Finding the pressure that gives NaBr (rock salt) a target transverse speed of sound

The transverse speed of sound of NaBr (rock salt) should come to 2.12 km/s, within 0.02 km/s. Runs with PET-OMAD-S in UPET 0.3.1 search for the pressure that gives it. Runs are possible only at 0, 2, 4 and 6 GPa.

At 0 GPa, the first run gives 1.94 km/s. The opening run took the outermost setting and fell short of the target. This leaves a single direction open. Moving to 2 GPa gives 2.07 km/s. The step helped but was too small, so 4 GPa is tried next and gives 2.12 km/s. The target, 2.12 km/s, is reached within tolerance, so the search ends here after three runs.